Tuning the mean nearest-neighbour distance of FeB4 (Pnnm) by pressure

Question: at which pressure does the mean nearest-neighbour distance of FeB4 (Pnnm) reach 1.7468 Å, within 0.0006 Å? Answered by calculations with PET-OMAD-S in UPET 0.3.1. Given: calculations can be carried out at 0, 2.5, 5, 7.5 and 10 GPa and at no intermediate or further setting.

First run, at 10 GPa: 1.7447 Å. The value so far is too low. Since pressure usually brings the atoms closer together, the next setting is 7.5 GPa, on the side this indicates. It gives 1.7479 Å. Search ended without a match. Adjacent settings 7.5 GPa and 10 GPa bracket 1.7468 Å, yet neither is within the tolerance. The nearer result is that of 7.5 GPa, 1.7479 Å. By linear interpolation, the target would be reached at about 8.4 GPa.